# Finding a crystal with a set ionisation energy among films with (11-20) faces

The search covers 12 films with (11-20) faces. Target: an ionisation energy of 6.41 eV, within 0.08 eV. Each candidate is calculated in turn, with PBE in CP2K. Each candidate has a band gap from earlier calculations. These are listed below.

```
candidate          crystal structure                    film  band gap (eV)
ScInCu2O4(11-20)               P-3m1                   8.3 Å          0.318
CdHgSeS(11-20)                   R3m                   6.5 Å          1.269
In2CO(11-20)                    P3m1                   3.7 Å          0.357
SnPb4Te4Se(11-20)                R3m                   4.6 Å          1.109
SnGeSiC(11-20)                  P3m1                   7.5 Å          0.176
SiGe2Sn3(11-20)                 P3m1         4.3 Å, H-capped          1.599
ScAlO3(11-20)                    R3c                   5.1 Å          3.769
AlBN2(11-20)                    P3m1                   8.6 Å          2.780
Cd4AsPCl2(11-20)                   –  9 Å, As at the surface          0.746
ZnS(11-20)                    P6_3mc                   7.7 Å          2.575
SrHfCO(11-20)                    R3m                   5.2 Å          0.451
ScAlN2(11-20)                    R3m                   9.8 Å          2.003
```

Earlier results for films with (11-20) faces show a trend. Those with a larger band gap mostly have a higher ionisation energy. This guides the choice.

CdHgSeS(11-20) is calculated first. It gives 5.55 eV. The value lies below the target. A candidate with a larger band gap is needed. ZnS(11-20), at 2.575 eV, gives 6.21 eV. A straight line through the last two results points to a band gap of roughly 2.971 eV. Among those left, AlBN2(11-20) is nearest with 2.780 eV. Its result is 5.18 eV. The result for AlBN2(11-20) moved away from the target. This goes against the rule of thumb. The band gap alone does not decide the outcome. Since the result is below the target, the next candidate should have a larger band gap. We pick ScAlO3(11-20) (3.769 eV), which gives 6.42 eV. The result matches 6.41 eV. This crystal is the answer.